Solution: choosing the pressure that gives AlGa6InSb8 (F-43m) its wanted density

Using r2SCAN in VASP, runs at several settings of pressure are made until the density of AlGa6InSb8 (F-43m) lies within 0.01 g/cm³ of 5.56 g/cm³. Only the following settings are available: 0, 0.5, 1, 1.5 and 2 GPa.

At 1 GPa, the first run gives 5.46 g/cm³. So far the result is too low, and pressure raises the density. This points to 2 GPa as the next setting. It gives 5.55 g/cm³. That result is close enough to the target of 5.56 g/cm³, and the search stops after two runs.